Lattice parameter c of CaZrCo2O6 (R32) as a function of pressure

Calculations with PBEsol in VASP are used to determine the pressure at which CaZrCo2O6 (R32) has a lattice parameter c of 11.9382 Å, within 0.0060 Å. Calculations are available only at 0, 1.5, 3 and 4.5 GPa, so the question can be answered only for these settings.

At 0 GPa, the initial calculation yields 11.9801 Å.

It is known that pressure usually shortens the lattice parameters. With the current value too high, the search therefore continues at 3 GPa, where the result is 11.8922 Å.

A linear estimate based on the last two results gives about 1.4 GPa. At 1.5 GPa, the nearest available setting, the value is 11.9355 Å.

This lies within the tolerance, and the search ends.